The search seeks, among 10 crystals that contain caesium, one with a band gap of 8.7 eV to within 0.2 eV, calculating each candidate in turn with PBE0 in VASP. All structures are those obtained by prior relaxation with PBEsol. The mean atomic mass of each candidate is already known:

| candidate | mean atomic mass (u) |
|---|---|
| CsBr (rock salt) | 106 |
| CsNaS (P4/nmm) | 63 |
| CsRbNaScF6 (P4/nmm) | 40 |
| CsRbTlBiCl6 (F-43m) | 84 |
| Cs2ScAgCl6 (Fm-3m) | 63 |
| CsTiTlF6 (P3m1) | 55 |
| Cs2InAgF6 (Fm-3m) | 60 |
| Cs4TiSnCl12 (P4/mmm) | 62 |
| Cs2TiF6 (P-3m1) | 48 |
| CsRbPb2IBr2Cl3 (Pmm2) | 103 |

Among crystals that contain caesium, a higher mean atomic mass has mostly gone with a smaller band gap in earlier results. The choice of candidates follows this rule.

Starting with Cs4TiSnCl12, the result is 4.4 eV. Too low, so the search turns to a lower mean atomic mass, choosing CsRbNaScF6 (40 u), which gives 10.3 eV. From the last two results, a linear estimate gives a mean atomic mass of about 46 u. The closest candidate left is Cs2TiF6 (48 u), which gives 7.9 eV. The results so far and the search rule place the sought crystal at a mean atomic mass between 40 u and 48 u, but none of the remaining candidates falls in this range. The closest result, 7.9 eV, was obtained for Cs2TiF6.